**Which of the crystals that contain tin reaches the wanted band gap**

The aim here is to find which of 9 crystals that contain tin has a band gap of 10.10 eV within 0.20 eV, calculating the band gap with G0W0@r2SCAN in VASP for one candidate at a time. Each structure entered these calculations after a prior relaxation with r2SCAN.

The candidates are listed below together with their mean atomic mass, known in advance.

| candidate | structure | mean atomic mass (u) |
|---|---|---|
| HfSnO4 | I4_1/a | 60 |
| MgSn2PbTe4 | Imma | 122 |
| MgSn2PbTe4 | P2/m | 122 |
| Li2SnF6 | P321 | 27 |
| Sr3HfSnO7 | I4mm | 56 |
| GeSn3O8 | Pmmm | 46 |
| Si2GeSn3N8 | Cm | 43 |
| HfSn3O8 | I-42m | 55 |
| PtSnS4 | Imma | 74 |

The choice of candidates was guided by a trend seen earlier for crystals that contain tin: where the mean atomic mass is higher, the band gap is mostly smaller.

The first candidate is HfSnO4, whose band gap comes out as 5.05 eV.

To raise the value, the search moves to a lower mean atomic mass and takes Li2SnF6 (27 u), which gives 10.13 eV.

That matches 10.10 eV within the tolerance, so this crystal is the one being looked for.